For GaN (wurtzite), we looked for the strain along [1-100] under uniaxial stress at which the volume per atom was 11.43 Å³, give or take 0.02 Å³. We ran LDA in GPAW 26.7.0 at one setting after another. We could only run calculations at -3, -1.5, 0, +1.5 and +3 %, so we limited the search to these settings.

At 0 %, the first calculation gave 11.51 Å³.

We were too high at this stage. Since stretching a crystal usually gives it more volume, we moved to -1.5 %, on the side that should correct this. That run gave 11.43 Å³.

This met the target of 11.43 Å³ within the tolerance, so we stopped.